### Going through crystals of three elements to match a formation energy

Which of 13 crystals of three elements has a formation energy of −0.563 eV/atom, within 0.080 eV/atom? To find out, we run TPSS calculations in VASP, one candidate per run.

Each candidate comes with a known mean atomic mass:

```
candidate          mean atomic mass (u)
GeSnO4 (I4_1md)                   42.56
W2MoN3 (P-62c)                    84.28
CaCrO4 (I4_1/amd)                 26.01
Al3GaFe2 (C2)                     43.73
K2PtBr6 (Fm-3m)                   83.63
Sc5AlN6 (R32)                     27.98
ScIn3O6 (Cm)                      48.54
WSiO4 (P-42_1m)                   45.99
SiGe3Sn2 (P3m1)                   80.57
Sr2PdS3 (Immm)                    62.97
Zn3PbTe4 (P-43m)                 114.22
HfTaB2 (P4/mmm)                   95.27
CsAuSe (Cmcm)                    136.28
```

Earlier results for crystals of three elements show that those with a higher mean atomic mass mostly have a higher formation energy, so we use that to choose. Our first calculation is for K2PtBr6, which comes to −1.064 eV/atom. Below the target. Next is HfTaB2, whose mean atomic mass is higher at 95.27 u, giving −0.567 eV/atom. That matches −0.563 eV/atom, so the search ends here after two runs.